For MnPbI4 (R-3m), the biaxial strain in the (0001) plane that brings the density to 5.893 g/cm³ within 0.006 g/cm³ was sought through calculations with PET-OMat-S+D3(BJ) in UPET. Calculations can be performed only at the following settings: -0.5, 0, +0.5 and +1 %.

At 0 %, the first calculation yielded 5.854 g/cm³.

Because stretching a crystal usually lowers its density, a value that is too low indicates on which side the next setting should lie. Accordingly, -0.5 % was tried, with a result of 5.894 g/cm³. With this, the target was reached to within the tolerance after two runs in total.